Picking a crystal by effective hole mass from among crystals of three elements

Our goal is to find, among 13 crystals of three elements, a crystal with an effective hole mass of 2.46 mₑ, to within 0.08 mₑ. The effective hole mass is calculated with PBE in VASP, one candidate at a time. We took the structures as relaxed with PBEsol and did not relax them again.

Each candidate's band gap is already known from earlier calculations, and the table collects them:

\begin{tabular}{lrr}
\hline
candidate & structure & band gap (eV) \\
\hline
ScBN2 & R3m & 2.538 \\
YNbO4 & P2/c & 3.383 \\
B3P2N & Cmc2\_1 & 1.690 \\
YTaO4 & P-4m2 & 2.385 \\
HfGeO4 & P-42\_1m & 2.500 \\
BaGeO3 & P6\_3/mmc & 3.660 \\
InBN2 & Cm & 0.886 \\
Ti2SeN2 & Cmc2\_1 & 0.871 \\
ZrSiC2 & Cm & 0.464 \\
ZrTiO4 & P2\_1/m & 3.104 \\
Zr3TiO8 & I-42m & 3.400 \\
CsGeCl3 & P2\_1/m & 3.752 \\
Sc2AlN3 & P-3m1 & 0.361 \\
\hline
\end{tabular}

For crystals of three elements, earlier results suggest that a larger band gap mostly goes with a larger effective hole mass. That tells us which candidate to try.

Starting with Sc2AlN3, the effective hole mass is 0.43 mₑ. As the result falls short of the target, Zr3TiO8, with a larger band gap of 3.400 eV, is calculated next and gives 1.63 mₑ. With the value below the target, CsGeCl3 is tried next for its larger band gap of 3.752 eV. The result is 2.44 mₑ. So this crystal is the one we wanted, and we are done.